### A search for a set extinction coefficient at 589 nm across crystals that contain tantalum

Goal: pick, from 12 crystals that contain tantalum, a crystal with an extinction coefficient at 589 nm of 0.47 within 0.10. The extinction coefficient at 589 nm comes from r2SCAN runs in VASP, one candidate at a time. The following table gives the band gap of the candidates, taken from earlier calculations.

```
candidate,structure,band gap (eV)
Ta2PdO6,Cmmm,0.0
Ta2Ni5Pd5,Pmmm,0.0
TaFePb2O6,P4/mmm,0.0
TaAg,CsCl type,0.0
Ba2TiTaO6,Fm-3m,0.0
TaAg3,P4/mmm,0.0
TiTaSn2O6,Fm-3m,0.0
Y2TaNbO8,P2,4.0
K2TaNbO6,R3m,2.6
ScTaSn2O6,Fm-3m,2.2
Ta2ZnO6,P4_2/mnm,3.4
Ta2PdO6,P4_2/mnm,0.0
```

Within crystals that contain tantalum, a larger band gap mostly means a lower extinction coefficient at 589 nm, as earlier results show. This trend steers the selection.

1. The first calculation, for Y2TaNbO8, returns an extinction coefficient at 589 nm of 0.00.
2. Below target. Next comes Ta2ZnO6, with a smaller band gap (3.4 eV), and the result is 0.00.
3. That is too low, so the next candidate has a smaller band gap: K2TaNbO6, at 2.6 eV. It gives 0.00.
4. Too low. The next choice is Ta2PdO6 (Cmmm), with a smaller band gap of 0.0 eV, and it returns 0.45.

This crystal meets the target of 0.47, so the search ends after four runs.